We determine the biaxial strain in the (10-10) plane at which the density of AlGa3Sb3As (P3m1) reaches 5.06 g/cm³ to within 0.01 g/cm³, using PBE calculations in VASP. Runs are available exclusively at -2, -1, 0, +1 and +2 %, and no intermediate settings were examined.

The search begins at 0 %, where the value is 4.92 g/cm³. The result to date is too low. It is established that stretching a crystal usually lowers its density, so the search continues with -2 %, for which a value of 5.06 g/cm³ is obtained. This value meets the target within the tolerance, and no further calculations are required.